The aim is to find, among 11 films with (001) faces, one with an ionisation energy of 5.750 eV to within 0.100 eV. I compute the ionisation energy for one candidate at a time using r2SCAN in VASP. All structures were relaxed with PBE prior to the calculations reported here.

From earlier calculations, I have the following values of band gap for the candidates.

| candidate | crystal structure | film | band gap (eV) |
|---|---|---|---|
| MgS(001) | rock salt | 7.8 Å | 3.4 |
| ZnAs(001) | Pbca | 3.8 Å | 1.3 |
| MgHf2O5(001) | Cmcm | 10.5 Å | 4.2 |
| ZnO(001) | rock salt | 13.0 Å | 1.2 |
| Ge(001) | P4_32_12 | 10.7 Å, H-capped | 1.4 |
| PbF2(001) | Pnma | 15.7 Å | 4.9 |
| Sc2InN3(001) | – | 14 Å, In at the surface | 0.6 |
| MgO(001) | Pm-3n | 9.4 Å | 1.1 |
| TiWO4(001) | P2_1/c | 5.0 Å | 0.6 |
| SnSe(001) | rock salt | 12.1 Å | 0.7 |
| GeO2(001) | rutile | 4.4 Å | 0.9 |

Since earlier results for films with (001) faces mostly pair a larger band gap with a higher ionisation energy, I use the band gap to pick which candidate to try.

The first candidate is TiWO4(001), for which I obtain 4.994 eV.

Too low. A crystal with a larger band gap comes next, namely Ge(001) at 1.4 eV, which gives 5.265 eV.

The value lies below the target, so I select MgS(001), with a larger band gap of 3.4 eV. I find 5.839 eV.

This crystal matches the target of 5.750 eV within the tolerance, so it is the one I was looking for. The search took three runs.